Effective electron mass screening across crystals of three elements

This section searches 8 crystals of three elements for one with an effective electron mass of 0.48 mₑ to within 0.04 mₑ, calculating the effective electron mass of each candidate in turn with LDA+U in SIESTA 5.4.2. Lattice parameters and atomic positions come from an earlier relaxation with PBE. Earlier calculations give the following values of the minimum direct gap for the candidates.

```
candidate,structure,minimum direct gap (eV)
ZrHf3O8,P1,3.7
BiAsO4,Cmcm,2.1
ZrSn3O8,P2,1.9
Si2CO6,C2,6.0
Hf3TiO8,C222,3.2
SnSiO4,F-43m,2.5
TiSiO4,F-43m,4.4
Ti2N2O,Cmc2_1,2.2
```

Earlier results for crystals of three elements show that those with a larger minimum direct gap mostly have a larger effective electron mass. This guides the choice of candidates.

First, Hf3TiO8 is calculated, giving 0.88 mₑ. This is too high, so a crystal with a smaller minimum direct gap is next: SnSiO4, with a minimum direct gap of 2.5 eV. It gives 0.48 mₑ. With a deviation from 0.48 mₑ inside the tolerance, this crystal is the one sought.